### A search over the biaxial strain in the (001) plane for a target in-plane stress of CaClF (P4/nmm)

The aim is to find the biaxial strain in the (001) plane at which the in-plane stress of CaClF (P4/nmm) equals -2.987 GPa to within 0.300 GPa. I use optB88-vdW calculations carried out with SIESTA. For this question I was limited to -3, -1.5, +1.5 and +3 %.

My first run, at +1.5 %, gives 1.344 GPa.

At this point my result was too high. It is known that more stretching needs more tensile stress, so the next setting I chose was -1.5 %, and it yielded -1.476 GPa.

From a linear estimate based on the last two runs, I expect the target near -3.1 %. I run the closest available setting, -3 %, and obtain -3.027 GPa.

The result agrees with -2.987 GPa within the tolerance, which concluded the search. In total I made three runs.